The mean nearest-neighbour distance of Li4GeCO6 (C2) depends on the pressure. The aim is a value of 1.6319 Å, within 0.0020 Å. The runs use PBEsol in the unnamed code. Calculations are available only at 0, 4, 8, 12 and 16 GPa.

The search starts at 0 GPa. The result is 1.6426 Å.

A result that is too high calls for a change of setting. The change is chosen because pressure usually brings the atoms closer together. 8 GPa is taken next. It yields 1.6197 Å.

By a straight line through the last two results, the target lies at about 3.7 GPa. Of the available settings, 4 GPa is nearest. It yields 1.6306 Å.

The target of 1.6319 Å is reached within the tolerance. The search ends after three runs.